### Share of Al replaced by Ga as a handle on the mean nearest-neighbour distance of MgAl2O4 (R3m)

For MgAl2O4 (R3m), we want the share of Al replaced by Ga that gives a mean nearest-neighbour distance of 1.885 Å within 0.005 Å. Calculations with PBEsol in VASP settle this. We can run the calculations at 0, 25, 50, 75 and 100 %, and at no other settings.

The search begins with a run at 0 %, which gives 1.868 Å. Since the first run already used a setting at the edge of the range and gave too low a value, only one direction is left. The run with 25 % gives 1.876 Å. A straight line through the last two runs reaches the target at about 53 %. The nearest available setting is 50 %, which gives 1.901 Å. The search stops without a setting that hits 1.885 Å within the tolerance. The results for the neighbouring settings 25 % and 50 % bracket the target, and 25 % is the closer of the two, at 1.876 Å. A linear estimate places the target at roughly 34 %.